For NaVO3 (C2/c), the mean nearest-neighbour distance is to be brought to 1.829 Å within 0.001 Å by choosing the biaxial strain in the (001) plane. Runs use PBE in SIESTA. The available settings are -2, -1, 0, +1 and +2 %, and no others.

A first run is made at 0 %. It gives 1.833 Å.

-1 % is tried next because the value so far is too high and stretching a crystal usually moves its atoms apart. The result is 1.829 Å.

Target met. -1 % gives 1.829 Å, after two runs in all.